The aim of this part was to find the pressure at which the lattice parameter a of CoNi2WO6 (R3) reached 5.094 Å, within 0.003 Å. To answer this, calculations were run with PET-OMat-S in UPET 0.3.1. For this question, the available settings were 0, 2, 4, 6 and 8 GPa, and each run used one of these values.

The first run, at 0 GPa, gave 5.161 Å. At this point the value was too high. From physics, pressure usually shortens the lattice parameters. Following this, 2 GPa was run next and gave 5.142 Å. The direction was right but the step was too small. A run further on, at 4 GPa, gave 5.126 Å. A linear estimate based on the last two runs gave about 8.0 GPa. The run at the nearest available setting, 8 GPa, gave 5.094 Å. This was within the tolerance of the target, so the search ended.